Among 9 films that contain phosphorus, we look for one with an electron affinity of 3.812 eV, to within 0.100 eV. Candidates are calculated one after another with PBEsol in Quantum ESPRESSO 7.5.

From earlier calculations, the candidates have the following band gaps:

```
candidate         crystal structure   film  band gap (eV)
RbBa2PCl2(11-20)              P-6m2  4.5 Å           1.16
GaIn4AsP4(010)                   Cm  4.1 Å           1.65
Al3Ga2P5(010)                    Cm  7.7 Å           1.23
AlGa2AsP2(100)                I-4m2  5.9 Å           0.20
Al2In3P5(100)                 I-4m2  4.0 Å           1.59
ZnSiAsP(010)                     Cc  7.7 Å           0.64
Ga2InP3(110)                 Cmc2_1  3.9 Å           2.15
NaLiAsPN4(100)                  I-4  4.9 Å           2.44
Al3As2P(11-20)                 P3m1  7.9 Å           1.10
```

The choice of candidate rests on a trend from earlier results for films that contain phosphorus. Those with a larger band gap mostly show a smaller electron affinity. The first candidate is AlGa2AsP2(100), with an electron affinity of 5.091 eV. Too high, so we move to a larger band gap. For Al3As2P(11-20), with 1.10 eV, the result is 4.391 eV. From a straight line through the two latest results, the target lies at a band gap of roughly 1.84 eV. We take GaIn4AsP4(010), with 1.65 eV, and obtain 3.724 eV. Its value matches the target of 3.812 eV within the tolerance, so this is the crystal we were looking for.